# Biaxial strain in the (001) plane as a means of setting the mean nearest-neighbour distance of TiNiSi (Pnma)

This page records a search for the biaxial strain in the (001) plane that brings the mean nearest-neighbour distance of TiNiSi (Pnma) to 2.3925 Å (tolerance 0.0020 Å), using AM05 as implemented in SIESTA 5.4.2. Runs can be carried out at -1.5, 0, +1.5 and +3 % and at no other settings.

At +3 %, the initial calculation yields 2.4054 Å. The result up to this point is too high. Given that stretching a crystal usually moves its atoms apart, the setting 0 % is taken next, and it gives 2.3771 Å. A linear estimate from the last two results places the target near +1.6 %, so the next run is made at +1.5 %, yielding 2.3929 Å. The search ends at +1.5 %, where the value of 2.3929 Å meets the target. In total, three runs were needed.